# Target band gap for BaZrO3 (cubic perovskite): scan of biaxial strain in the plane normal to [001]

Sought: the biaxial strain in the plane normal to [001] at which BaZrO3 (cubic perovskite) has a band gap of 2.98 eV, within 0.01 eV. Calculations with PBE in the unnamed plane-wave code. Of all settings, only 0, +0.6, +1.2, +1.8 and +2.4 % can be used for runs.

Starting at 0 %, the result is 3.18 eV.

The first run used the extreme setting, and its value was too high, so only settings on one side remain. Next is +0.6 %, giving 3.13 eV.

The last two runs, joined by a straight line, put the target near +2.40 %. At +2.4 %, the closest setting available: 2.98 eV.

That matches 2.98 eV within tolerance, and the search stops here, after three runs.

All runs, in the order made:

| strain (%) | band gap (eV) |
|---|---|
| 0 | 3.18 |
| 0.6 | 3.13 |
| 2.4 | 2.98 |